The band gap of crystals that contain phosphorus and the search for a given value

Which of 16 crystals that contain phosphorus has a band gap of 1.14 eV, within 0.20 eV? To find out, I calculated the band gap of the candidates one at a time with PBEsol0 in VASP. The crystal structures had been relaxed beforehand with r2SCAN. For all candidates the mean atomic mass was already available, as follows:

```
candidate           mean atomic mass (u)
TaPO5 (C2/c)                        41.7
Sc2In2P3F3 (C2)                     46.9
AlB4P4N (R3m)                       20.8
Al3AsP2 (Imm2)                      36.3
Ga3In3Sb5P (Pm)                     99.5
In3AsP2 (Imm2)                      80.2
AlGa4P4N (R3m)                      44.4
AlGaAsP (P3m1)                      50.7
CsP2H5O8 (P-1)                      20.5
CdSnP2 (P-4m2)                      73.3
AlGa3TlP5 (R3m)                     59.5
CdSnP2 (I-42d)                      73.3
Sc3Al3Ga2P8 (Cmm2)                  37.7
Ta2AsPO10 (C2)                      44.8
Ga3AsP2 (Imm2)                      57.7
Ga3In3As5P (Pmm2)                   79.9
```

Earlier results for crystals that contain phosphorus show that those with a higher mean atomic mass mostly have a smaller band gap. I used this to guide the choice of candidates. The first calculation, for CsP2H5O8, gave 8.30 eV. The result being too high, the next candidate was Ga3In3Sb5P, which has a higher mean atomic mass (99.5 u). It gave 1.07 eV. The search can stop here, as this crystal matches the target value, 1.14 eV.